Finding a target ionisation energy among sheets that contain bromine

Which of 14 sheets that contain bromine has an ionisation energy of 6.94 eV, within 0.08 eV? The ionisation energy is calculated with PBE+D3(BJ) in VASP, one candidate at a time.

Listed below is the band gap for each candidate, taken from earlier calculations.

\begin{tabular}{lrr}
\hline
candidate & form & band gap (eV) \\
\hline
MgGeBr6 & 2 layers & 1.5 \\
ScAgBr4 & 2 layers & 1.3 \\
TiBrN & single layer & 0.6 \\
MgBr2 & single layer & 4.8 \\
MgZnBr4 & 3 layers & 3.4 \\
LiInI2Br2 & 2 layers & 1.6 \\
CrBr2 & single layer & 0.4 \\
GaSBr & single layer & 1.4 \\
BiSbBr6 & single layer & 2.6 \\
ZnGeBr6 & 2 layers & 1.4 \\
CaHBr & 3 layers & 4.1 \\
InBr3 & single layer & 2.9 \\
NbSeSBr2 & 2 layers & 1.4 \\
LiBiBr4 & single layer & 2.5 \\
\hline
\end{tabular}

For sheets that contain bromine, a larger band gap has mostly gone with a higher ionisation energy in earlier results. The choice is guided by that. Starting with InBr3 gives 7.26 eV. That is too high, so a crystal with a smaller band gap is next: LiBiBr4, whose band gap is 2.5 eV. It gives 6.98 eV. That matches the target of 6.94 eV, so this is the crystal the search was looking for. Total: two runs.